Search among crystals that contain oxygen for a target volume per atom

Target: volume per atom of 14.073 Å³, tolerance 0.300 Å³. Candidates: 13 crystals that contain oxygen. Method: r2SCAN. Program: VASP 6.6.1. Calculations are made one candidate at a time.

For guidance, the previously known mean atomic mass of each candidate is listed.

\begin{tabular}{lrr}
\hline
candidate & structure & mean atomic mass (u) \\
\hline
NaTi2BiO6 & Fm-3m & 42.4 \\
W3MoO12 & Pmm2 & 52.5 \\
La2Sn2O7 & Fd-3m & 57.0 \\
AlGaCu2O4 & Imm2 & 36.0 \\
RbSn4P3O12 & F-43c & 42.3 \\
CdGeCO & P3m1 & 53.3 \\
Sr2ZrSnO6 & P4/mcc & 48.1 \\
Mg2Mn3O8 & C2/m & 26.3 \\
SrGaBO4 & Pnma & 33.2 \\
Ca8Bi3PO2 & Amm2 & 72.2 \\
Zn4AlGaO7 & P6\_3/mmc & 36.2 \\
TiSnPb2O6 & P4/mmm & 67.7 \\
Ba3Ta2CoO9 & P-3m1 & 65.1 \\
\hline
\end{tabular}

Earlier results for crystals that contain oxygen show that those with a higher mean atomic mass mostly have a larger volume per atom. This guides the choice of candidates.

Starting with AlGaCu2O4, the calculation yields a volume per atom of 10.443 Å³.

The value is too low. Sr2ZrSnO6, with its higher mean atomic mass of 48.1 u, is calculated next and yields 13.650 Å³.

A straight line through the last two results puts the target at a mean atomic mass of about 49.7 u. Of the remaining candidates, W3MoO12 (52.5 u) comes nearest. It gives 14.034 Å³.

The search is complete: the crystal sought has been identified after three runs.